The goal is a band gap of 7.405 eV for CO2 (R-3c), within 0.010 eV. The setting varied is the pressure. Calculations use r2SCAN+rVV10 in VASP 6.6.1. The structures used here come from a prior relaxation with HSE06+D3. The available settings are limited to 0, 1, 2, 3 and 4 GPa.

Run one uses 0 GPa. It yields 7.169 eV.
With 2 GPa, the second run gives 7.291 eV. It is chosen because the first run, made at the end of the range, gave a value that is too low. Only one side of the range was left to search.
The last two results define a straight line. This line meets the target at about 3.9 GPa. The next run uses the nearest setting, 4 GPa, and gives 7.405 eV.
This meets the tolerance. The workflow ends the search.